Which of the crystals of space group P4/mmm has the mean nearest-neighbour distance we want

Out of 9 crystals of space group P4/mmm, which one has a mean nearest-neighbour distance of 3.03 Å, within 0.02 Å? We calculate mean nearest-neighbour distance one candidate at a time with r2SCAN in VASP. We already have the mean atomic mass for every candidate, listed below.

| candidate | mean atomic mass (u) |
|---|---|
| YSc2GaN4 | 38.07 |
| Al4GaIr5 | 113.88 |
| Ba2TiVO6 | 46.95 |
| CdHgS2 | 94.28 |
| AgHgO | 108.15 |
| MgRu | 62.69 |
| LuTi2BiO6 | 57.57 |
| AlIn | 70.90 |
| CoNi6Sn | 66.23 |

For crystals of space group P4/mmm, a higher mean atomic mass has mostly gone with a larger mean nearest-neighbour distance in earlier results, so that's a useful guide here.

We begin with MgRu and get a mean nearest-neighbour distance of 2.71 Å. Since the result is below the target, we pick AlIn with its higher mean atomic mass of 70.90 u. That gives 3.04 Å. This crystal fits, and the search ends after two runs.